**Search of crystals that contain zinc for a wanted minimum direct gap**

Which of these 15 crystals that contain zinc has a minimum direct gap of 4.7 eV, give or take 0.2 eV? One candidate at a time, GLLB-SC calculations in GPAW answer that. For the structures themselves, a prior relaxation with LDA was used. Already known for every crystal is the mean atomic mass, given in the table below.

\begin{tabular}{lrr}
\hline
candidate & structure & mean atomic mass (u) \\
\hline
Zn2CdTe3 & P3m1 & 104.3 \\
ZnSiN2 & R3m & 30.4 \\
Sc2ZnSiO6 & I4/m & 27.9 \\
MgZnO2 & P4/mmm & 30.4 \\
ZnCdSeS & P3m1 & 72.2 \\
Zn3TeS2 & P3m1 & 64.6 \\
Zn5CdHg2Te8 & Pm & 116.3 \\
Zn3SeS2 & Cc & 56.5 \\
LiZnSb & P6\_3mc & 64.7 \\
ZnO & wurtzite & 40.7 \\
MgZnSe2 & P3m1 & 61.9 \\
ZnGeAs2 & I-42d & 72.0 \\
ZnS & wurtzite & 48.7 \\
ZnIn2Te4 & I-4 & 115.1 \\
Zn8SeS7 & P3m1 & 51.7 \\
\hline
\end{tabular}

To pick the next candidate, it helps that earlier results for crystals that contain zinc show the minimum direct gap mostly falling as the mean atomic mass rises: a higher mean atomic mass tends to mean a smaller minimum direct gap.

For ZnO, the first candidate, the calculation gives 2.4 eV.

With the last result too low, Sc2ZnSiO6 follows (mean atomic mass 27.9 u, which is lower), and it gives 4.7 eV.

Close enough: this is the crystal that was wanted.